Selection by minimum optical phonon frequency among crystals that contain copper

The task is to find which of 10 crystals that contain copper has a minimum optical phonon frequency of 62.38 cm⁻¹, within 2.00 cm⁻¹. The minimum optical phonon frequency is calculated for one candidate at a time with PBEsol in VASP. For each candidate, the bulk modulus is available from earlier work and is summarised here.

```
candidate  structure  bulk modulus (GPa)
Nb2AlCu         Pmmm              165.59
La2YCu3O6       C2/m              115.53
Cu3PSe4        P-43m               73.38
In2CuAsS2      I-4m2               67.06
CuAgI2         P-4m2               40.94
AlInCu2O4       P2/m              155.32
Sr2NiCuP2      P-6m2               80.04
AlCuIr          P3m1              195.21
Ga2CuAuS4        I-4               84.33
CuPtSb2        P-3m1              109.16
```

For crystals that contain copper, previous results indicate that the minimum optical phonon frequency is mostly higher when the bulk modulus is higher. This is used to order the candidates.

The first calculation, for Nb2AlCu, yielded 111.67 cm⁻¹.

Too high. Following the rule of thumb, Sr2NiCuP2 was chosen next for its lower bulk modulus of 80.04 GPa, and it gave 96.31 cm⁻¹.

As the value is too high, the search moved to a lower bulk modulus, choosing CuAgI2 (40.94 GPa). The calculation gave 38.28 cm⁻¹.

Drawing a straight line through the previous two results pointed to a bulk modulus of about 57.18 GPa. Among those left, In2CuAsS2 (67.06 GPa) was closest. Its result was 44.77 cm⁻¹.

Too low. Following the rule of thumb, Cu3PSe4 was chosen next for its higher bulk modulus of 73.38 GPa, and it gave 60.61 cm⁻¹.

The result matches the target of 62.38 cm⁻¹, so this is the crystal that was looked for. The search took five runs.